Density of HfW3S8 (P-6m2) versus biaxial strain in the (0001) plane: search for a target value

The aim is to find the biaxial strain in the (0001) plane at which the density of HfW3S8 (P-6m2) reaches 7.73 g/cm³, within 0.02 g/cm³. Calculations with PBE+D3(BJ) in VASP are used. Runs can be made at -3, -2, -1 and 0 % and at no other settings.

The first run, at 0 %, gives 7.48 g/cm³. The value so far is too low. Since stretching a crystal usually lowers its density, the next setting is -1 %, which gives 7.61 g/cm³. A straight line through the two latest results meets the target near -1.9 %, so -2 % is run next. It gives 7.74 g/cm³. The result meets the target of 7.73 g/cm³ within tolerance, so the search stops here, after three runs.